**Exercise: screening crystals that contain aluminium for a target band gap**

There are 10 candidates, all of them crystals that contain aluminium. We want one with a band gap of 1.291 eV, accurate to 0.200 eV. The calculations use HSE03, run in VASP. The crystal structures were relaxed beforehand with PBEsol. Each candidate's mean atomic mass is given below. These values are known before the search begins.

```
candidate,structure,mean atomic mass (u)
AlI3O9,P6_3,42
Cs2AlInH6,Fm-3m,41
AlN,rock salt,20
AlGa3AsP3,Amm2,50
Al2CuAgS4,I-4,44
Al4Sb3P,P-4m2,63
Al3GaO6,R-3,25
AlCuSe2,I-42d,62
LiAlS2,P3m1,25
AlGaIn2SbAs3,Pmm2,84
```

For crystals that contain aluminium, earlier results link the mean atomic mass to the band gap. A higher mean atomic mass mostly comes with a smaller band gap. The search follows this trend.

A first calculation for Al3GaO6 yields a band gap of 6.346 eV. That value is too high. A higher mean atomic mass should help, so we try AlGaIn2SbAs3 (84 u). The result is 0.789 eV. The result falls short of the target. The next candidate should have a lower mean atomic mass. We take Al4Sb3P, whose mean atomic mass is 63 u, and obtain 1.273 eV. The value matches the target within the tolerance. This crystal is the one sought, found after three runs.